The volume per atom of crystals that contain arsenic: locating a target value

Calculations with PBEsol in GPAW are used to search 11 crystals that contain arsenic for one with a volume per atom of 16.3 Å³, within 0.4 Å³. Only one candidate is calculated at a time. The following table gives the known mean atomic mass of every candidate.

```
candidate    structure  mean atomic mass (u)
Al2Ga2SbAs3       Fmm2                  67.5
Na3AsSe4       P-42_1c                  57.5
InB2AsP2         I-4m2                  45.6
Al2AsN            P3m1                  35.7
Al2GaIn2As5         Cm                  72.8
Ca3TaAs2C        P-6m2                  66.1
LiZnFe2As2        Pmma                  55.6
AlAs              Pa-3                  51.0
Cs2SiAsP          Ima2                  80.0
BaSrPd4As4        Cmmm                  95.0
Sr2AsH          P4/mmm                  62.8
```

For crystals that contain arsenic, earlier results indicate that the volume per atom is mostly larger where the mean atomic mass is higher. This trend is used in choosing the next candidate. The search is begun with Na3AsSe4, for which 24.2 Å³ is obtained. Since the result exceeds the target, the next candidate should have a lower mean atomic mass. InB2AsP2 is chosen (45.6 u), and 16.1 Å³ is obtained. This crystal is therefore the one sought, and the search is ended.